### Searching among crystals of space group P-6m2 that contain oxygen for a prescribed Young's modulus

This section follows a search among 10 crystals of space group P-6m2 that contain oxygen for a Young's modulus of 136.31 GPa, within 4.00 GPa, in which the candidates are calculated one at a time with PBE in the unnamed code.

The formation energy of each candidate is already known from earlier calculations and is listed in the following table.

```
candidate  formation energy (eV/atom)
ScGaIn2O6                       −2.08
Ga2InCuO4                       −1.35
CaZnO2                          −2.01
GaInAg2O4                       −1.08
Lu2ScAlO6                       −3.34
YGaIn2O6                        −1.99
MgZnO2                          −2.00
Sc2InCuO4                       −2.40
ScAlIn2O6                       −2.34
ZnIn2SiO6                       −1.63
```

Earlier results for crystals of space group P-6m2 that contain oxygen show that those with a higher formation energy mostly have a lower Young's modulus. This guides the choice among the candidates.

The search starts with ScAlIn2O6, and the result is 180.94 GPa. This is too high, so a crystal with a higher formation energy comes next: YGaIn2O6, whose formation energy is −1.99 eV/atom. It gives 122.09 GPa. On a linear estimate from the last two results, the target corresponds to a formation energy of roughly −2.07 eV/atom. The closest remaining candidate is ScGaIn2O6, at −2.08 eV/atom, which yields 169.98 GPa. To bring the result down, a crystal with a higher formation energy is chosen, namely MgZnO2 at −2.00 eV/atom, and it yields 135.88 GPa. This meets the target 136.31 GPa within the tolerance, and the search among the crystals concludes after four runs.